Sought is the pressure at which YAl4BN6 (P3m1) has a mean nearest-neighbour distance of 1.8452 Å, within 0.0020 Å. Calculations with PBE in Quantum ESPRESSO 7.5 are used. Results can be obtained at 0, 3, 6 and 12 GPa and at no intermediate or additional settings.

At 0 GPa, a value of 1.8541 Å is obtained. It is known that pressure usually brings the atoms closer together. With the current value too high, 6 GPa was therefore chosen next, and 1.8370 Å was obtained. A straight line through the last two runs reaches the target at about 3.1 GPa. The nearest available setting is 3 GPa, which gives 1.8453 Å. The target of 1.8452 Å is thus met within the tolerance, and the search is concluded after three runs.

All runs described above are listed below in the order in which they were made.

| pressure (GPa) | mean nearest-neighbour distance (Å) |
|---|---|
| 0 | 1.8541 |
| 6 | 1.8370 |
| 3 | 1.8453 |